The target is a formation energy of −1.9751 eV/atom, within 0.1000 eV/atom. The candidates are 10 crystals of space group F-43m that contain oxygen. One candidate at a time is calculated with PBEsol in VASP 6.6.1. The mean nearest-neighbour distance of every candidate is known from earlier calculations. It is listed below.

| candidate | mean nearest-neighbour distance (Å) |
|---|---|
| SrLaTiAlO6 | 2.059 |
| RbLaTiNbO6 | 2.142 |
| Ni5CuO8 | 1.907 |
| SrFeSnBiO6 | 2.093 |
| KLaTiNbO6 | 2.128 |
| Li6PClO5 | 1.852 |
| BaMnWSiO6 | 2.118 |
| CsClO4 | 1.767 |
| BaSrZnWO6 | 2.122 |
| Zr6SnPbO8F12 | 2.176 |

The choice of candidate follows a rule for crystals of space group F-43m that contain oxygen. In earlier results, a larger mean nearest-neighbour distance mostly came with a lower formation energy. The first candidate is Zr6SnPbO8F12. Its formation energy comes out as −3.4047 eV/atom. The result falls short. Next comes Ni5CuO8, with a smaller mean nearest-neighbour distance of 1.907 Å. The calculation gives −0.8807 eV/atom. The last two results, joined by a straight line, suggest a mean nearest-neighbour distance of about 2.024 Å. Among those left, SrLaTiAlO6 (2.059 Å) is closest, and it gives −3.3552 eV/atom. No match was found. For the wanted crystal, the mean nearest-neighbour distance should lie between 1.907 Å and 2.059 Å. This follows from the results so far and from the rule that guided the search. No candidate left untried falls between these values. The result nearest to this range was that of Ni5CuO8, at −0.8807 eV/atom.